Question: which pressure gives Ba2LaTaO6 (C2/m) a density of 7.18 g/cm³, to within 0.03 g/cm³? Runs with the unnamed code at the HSE06 level settle it. We can run at 0, 2.5, 5 and 10 GPa and at no other setting.

First result: 7.12 g/cm³, at 0 GPa. So far the result is too low, and pressure raises the density. The search therefore moves to 2.5 GPa, with 7.26 g/cm³. The search ends without a match. The target, 7.18 g/cm³, lies between the results for the neighbouring settings 0 GPa and 2.5 GPa, yet both miss it by more than the tolerance. 0 GPa comes closest, at 7.12 g/cm³. Linear interpolation puts the target near 1.1 GPa.